**Target ionisation energy in films that contain arsenic: candidate search**

Among 10 films that contain arsenic, one with an ionisation energy of 4.06 eV ± 0.05 eV is sought. Each candidate is calculated in turn, using PBEsol in the unnamed plane-wave code.

Mean nearest-neighbour distance from earlier calculations, by candidate:

```
candidate           crystal structure    film  mean nearest-neighbour distance (Å)
Ga3InSbAs3(010)                    Cm  10.4 Å                               2.4909
RbCd4As3(11-20)                  R-3m   4.5 Å                               2.7059
In5As3N2(11-20)                   R3m   5.9 Å                               2.3209
LaAs2(001)                     P2_1/c  15.2 Å                               2.6617
AlGaIn2As4(010)                    Cm   6.2 Å                               2.4956
Ga2AsN(11-20)                    P3m1   3.6 Å                               2.0405
AlGa2In3As3P3(010)                 Cm  18.3 Å                               2.4447
AlGaIn2As3P(010)                   Cm   4.1 Å                               2.4117
AlAs(10-10)                  wurtzite   6.9 Å                               2.4058
Al2InAsP2(11-20)                 P3m1   4.0 Å                               2.3541
```

The choice relies on earlier results for films that contain arsenic: where the mean nearest-neighbour distance is larger, the ionisation energy is mostly lower.

Candidate 1, In5As3N2(11-20): ionisation energy 4.88 eV. A candidate with a larger mean nearest-neighbour distance should bring the value down. The next one is AlGaIn2As4(010), whose mean nearest-neighbour distance is 2.4956 Å, and it gives 5.06 eV. AlGaIn2As4(010) moves the value away from the target. The rule of thumb fails here, and mean nearest-neighbour distance is not the only factor. The search continues. A candidate with a larger mean nearest-neighbour distance should bring the value down. The next one is RbCd4As3(11-20), whose mean nearest-neighbour distance is 2.7059 Å, and it gives 4.08 eV. This crystal matches the target of 4.06 eV. The search ends after three runs.